The biaxial strain in its plane is adjusted until the electron affinity of GeSe (single layer) lies within 0.01 eV of 3.49 eV. Each run uses PBEsol as implemented in VASP. The search is restricted to 0, +0.8, +1.6 and +3.2 %, since runs are possible at these settings alone.

The search begins at +1.6 %, which gives 3.55 eV. This value is too high. A single run does not show which way to go, so a second run is made at +0.8 %. It gives 3.49 eV. With 3.49 eV at +0.8 %, the target is reached. This took two runs.